Which thickness of a film with (10-10) faces brings the minimum direct gap of CdSe (wurtzite) to 0.99 eV? We accept anything within 0.04 eV. To find out, we run WC in GPAW. The atoms were not relaxed in these runs. That step had been done before, with r2SCAN. Nothing between the listed points is computed. The available settings are 3.8, 7.6, 11.4 and 15.2 Å.

At 7.6 Å, the first run gives 1.30 eV. The result is too high. We need a second point to see the trend. At 11.4 Å we get 1.10 eV. That step went the right way, but not far enough. So we go further, to 15.2 Å. It gives 0.97 eV. This meets the target 0.99 eV within the tolerance. No more runs are needed.